Using MACE-MPA-0 in MACE 0.3.16, I compute the substitution energy of one candidate after another among 14 zinc-doped crystals until one is at 5.6 eV to within 0.2 eV. Earlier calculations give the following changes in volume per atom for the candidates:

| candidate | crystal structure | defect | change in volume (%) |
|---|---|---|---|
| Ni4Pd3SiGe4 | I4mm | Zn-doped, cell of 24 atoms | 0.80 |
| GaMo2C | P6_3/mmc | Zn-doped, cell of 32 atoms | 0.04 |
| Ca3Ag3SbAs2 | P-62m | Zn-doped, cell of 54 atoms | -0.24 |
| VSi2 | P6_422 | Zn-doped, cell of 27 atoms | 0.82 |
| AlInCu2O4 | R-3m | Zn-doped, cell of 32 atoms | 2.72 |
| YAl3 | P6_3/mmc | Zn-doped, cell of 24 atoms | -0.17 |
| InAlN2 | R3m | Zn-doped, cell of 28 atoms | -1.72 |
| Al2AsP | R3m | Zn-doped, +4.5% biaxial strain in the (0001) plane, cell of 28 atoms | 0.48 |
| MgAl2O4 | spinel | Zn-doped, cell of 56 atoms | 1.54 |
| FeCoSi4 | R-3m | Zn-doped, cell of 24 atoms | 2.58 |
| NaLi6Sc | R-3m | Zn-doped, cell of 32 atoms | -1.39 |
| Al3CoNi2 | P-3m1 | Zn-doped, cell of 36 atoms | 1.18 |
| Al2Ga2SiO8 | Cm | Zn-doped, cell of 26 atoms | 2.83 |
| InAgS2 | I-42d | Zn-doped, cell of 32 atoms | -1.15 |

For zinc-doped crystals, earlier results suggest that when the change in volume per atom is larger, the substitution energy is mostly higher as well. That guides my next pick. Starting with Zn-doped Al3CoNi2, I get a substitution energy of 1.3 eV. The result is below the target, so I picked Zn-doped AlInCu2O4, with a larger change in volume per atom of 2.72 %. Result: 3.7 eV. That is too low, so next is a crystal with a larger change in volume per atom: Zn-doped Al2Ga2SiO8, at 2.83 %. It gives 5.5 eV. This is within tolerance, so the search ends here after three runs.